On the strain along a shortest lattice vector under uniaxial stress required for a given mean nearest-neighbour distance of CrCoS2Br2 (single layer)

Calculations with MACE-MPA-0, performed in MACE, are used to determine the strain along a shortest lattice vector under uniaxial stress at which CrCoS2Br2 (single layer) attains a mean nearest-neighbour distance of 2.3462 Å, to within 0.0008 Å. The set of settings at which calculations were possible is limited to -2, -1, 0, +1 and +2 %.

At +2 %, the initial run yields 2.3579 Å. The search has so far produced a value that is too high. As stretching a crystal usually moves its atoms apart, the next run is made at 0 %, which returns 2.3510 Å. On a linear estimate from the last two points, the target should be reached at roughly -1.4 %. At -1 %, the nearest setting available, the calculation gives 2.3464 Å. Since this agrees with the target of 2.3462 Å to within the tolerance, the search concludes after three runs.

A summary of all runs, in the sequence in which they were made, is provided below.

```
strain (%),mean nearest-neighbour distance (Å)
2,2.3579
0,2.3510
-1,2.3464
```